## Finding the biaxial strain in the (0001) plane that gives MgGaInO4 (R3m) a target mean nearest-neighbour distance

At which biaxial strain in the (0001) plane does the mean nearest-neighbour distance of MgGaInO4 (R3m) come to 1.9872 Å, within 0.0005 Å? Calculations with revTPSS in VASP answer the question. The data set contains runs at -1.6, -0.8, 0, +0.8 and +1.6 % only.

The search begins at 0 %, which gives 1.9955 Å. Because the value is too high and stretching a crystal usually moves its atoms apart, the search chooses -1.6 % next. That run returns 1.9870 Å. This lies within the tolerance, so the search stops. Between the runs, interpolation reaches exactly 1.9872 Å at roughly -1.562 %.